A target mean nearest-neighbour distance among crystals that contain tungsten

The aim is to find, among 12 crystals that contain tungsten, a crystal whose mean nearest-neighbour distance is 2.6348 Å within 0.0200 Å. We calculate one candidate after another, using SevenNet-0 in SevenNet. The mean atomic mass needs no new calculation. The values for all candidates are these:

| candidate | mean atomic mass (u) |
|---|---|
| CoNiW2 (Pmmm) | 121 |
| ZrHfWMo3 (R3m) | 124 |
| TaCo6W (P4/mmm) | 90 |
| VW3Si5 (Imm2) | 83 |
| CoCuW2 (P4/mmm) | 123 |
| WMo (CsCl type) | 140 |
| Co6WMo (P-6m2) | 79 |
| ZrTiW3C5 (R3m) | 75 |
| V7WCN5 (Amm2) | 44 |
| Ta2W3 (Fmmm) | 183 |
| Ti4WC5 (R-3m) | 44 |
| W2CO (P-6m2) | 99 |

Previous results for crystals that contain tungsten point to a simple trend, in which those with a higher mean atomic mass mostly also have a larger mean nearest-neighbour distance. The choice of candidates follows this trend.

1. For the first candidate, ZrHfWMo3, the calculation gives 2.8361 Å.
2. That is too high, so next comes a crystal with a lower mean atomic mass: TaCo6W, whose mean atomic mass is 90 u. It gives 2.5560 Å.
3. The straight line through the last two results meets the target at a mean atomic mass of about 100 u, so W2CO, with 99 u, comes next. It gives 2.2349 Å.
4. With W2CO, the result went away from the target, contrary to the rule of thumb. Clearly the mean atomic mass is not the whole story, but we continue. To bring the result up, we choose CoCuW2, whose mean atomic mass is higher at 123 u. The calculation gives 2.6216 Å.

This is the crystal we were looking for, and the search ends here.